Among 12 crystals of three elements, we look for one whose formation energy equals -2.6710 eV/atom, within 0.1000 eV/atom, calculating one candidate after another with LDA in Quantum ESPRESSO 7.5.

The table below collects the volume per atom of the candidates from earlier calculations.

| candidate | volume per atom (Å³) |
|---|---|
| Zn2GeS4 (I-42m) | 19.78 |
| TaAgO3 (Fd-3m) | 13.63 |
| BaTaO3 (cubic perovskite) | 13.26 |
| GaIn2Sb3 (P3m1) | 31.57 |
| In2CS (P3m1) | 19.91 |
| Al2PN (P3m1) | 14.63 |
| Sc3GaPb (Pm-3m) | 24.01 |
| Hf2BC (R-3m) | 12.68 |
| AlBSb2 (R3m) | 22.77 |
| GaAgO2 (P3m1) | 12.68 |
| NbMoO4 (P-42_1m) | 11.05 |
| KInTe2 (I4/mcm) | 31.39 |

For crystals of three elements, earlier results indicate that the volume per atom and the formation energy mostly rise together. The search therefore picks candidates by their volume per atom.

First, we calculate TaAgO3 and obtain -2.1561 eV/atom. To bring the result down toward the target, we choose a smaller volume per atom: Hf2BC with 12.68 Å³, giving -0.7295 eV/atom. The value for Hf2BC departs from the target instead of approaching it, so the volume per atom alone does not guide the search reliably. Further candidates follow. To bring the result down toward the target, we choose a smaller volume per atom: NbMoO4 with 11.05 Å³, giving -2.6172 eV/atom. The search therefore ends with this crystal as the one sought.